You vary the pressure for Pd (fcc) until its mean nearest-neighbour distance comes to 2.7614 Å within 0.0010 Å. The calculations run in GPAW with r2SCAN. You can run the calculation only at 0, 1.5, 3, 4.5 and 6 GPa.

The first run, at 0 GPa, gives 2.7690 Å. So far the result is too high. We know that pressure usually brings the atoms closer together. This tells us which side to search, and the next run uses 1.5 GPa, which gives 2.7617 Å. The value is within the tolerance, and the search ends after two runs.